Among 9 crystals of space group P-6m2, I looked for one with a maximum zone-centre phonon frequency without LO shift of 713.9 cm⁻¹ within 20.0 cm⁻¹, calculating the maximum zone-centre phonon frequency without LO shift with PET-OMat-S in UPET for one candidate at a time. From earlier calculations, I compiled the bulk modulus of all candidates, as listed below.

| candidate | bulk modulus (GPa) |
|---|---|
| HfTiAl3C4 | 188 |
| Li2NbZnO4 | 114 |
| Cr3In2Fe3 | 102 |
| Ti6SeS5 | 133 |
| CuAuSn2 | 71 |
| Cr6AlSiC4 | 200 |
| Co2CuAg | 143 |
| Ag3Au3Sb2 | 86 |
| Mn2Fe9Co | 171 |

Within crystals of space group P-6m2, earlier calculations show that the maximum zone-centre phonon frequency without LO shift mostly rises together with the bulk modulus, such that a higher bulk modulus means a higher maximum zone-centre phonon frequency without LO shift. The search followed this trend.

My first calculation was for Ag3Au3Sb2, giving 133.0 cm⁻¹. The value falls short of the target. I therefore chose a candidate with a higher bulk modulus, namely Cr6AlSiC4 (200 GPa), and obtained 716.6 cm⁻¹. This agrees with 713.9 cm⁻¹ within the tolerance, so no further candidates needed to be examined.